**Searching crystals that contain rubidium for a chosen volume per atom**

Which of 15 crystals that contain rubidium has a volume per atom of 34.65 Å³, within 1.00 Å³? The volume per atom is calculated with r2SCAN in GPAW 26.7.0, one candidate at a time.

Each candidate comes with a known mean atomic mass:

| candidate | structure | mean atomic mass (u) |
|---|---|---|
| Rb2Cu2TeSe | P4mm | 84.10 |
| RbMnF3 | cubic perovskite | 39.48 |
| RbK2SbCl6 | Fm-3m | 49.81 |
| RbBi2 | cubic Laves | 167.81 |
| RbZnCO3F | P-6m2 | 32.84 |
| CsRbBr2O6 | R3m | 47.42 |
| RbNiF3 | cubic perovskite | 40.23 |
| RbIn2AgBr8 | P-1 | 88.52 |
| CsRbSiI5Br | Imm2 | 106.76 |
| Rb2PtC2 | P-3m1 | 78.01 |
| RbPbI3 | cubic perovskite | 134.67 |
| RbAu | CsCl type | 141.22 |
| RbSr3AsSe2 | P4/mmm | 83.03 |
| RbK2ScCl6 | Fm-3m | 42.13 |
| Rb2SnI4BrCl | I4mm | 101.40 |

The choice of candidates draws on a trend seen in crystals that contain rubidium. There, a higher mean atomic mass mostly goes with a larger volume per atom.

1. The search opens with RbBi2. Its volume per atom is 37.33 Å³.
2. That is too high, so the next candidate should have a lower mean atomic mass. The choice is RbAu, whose mean atomic mass is 141.22 u. It gives 34.47 Å³.

RbAu meets the target with 34.47 Å³. That took two runs.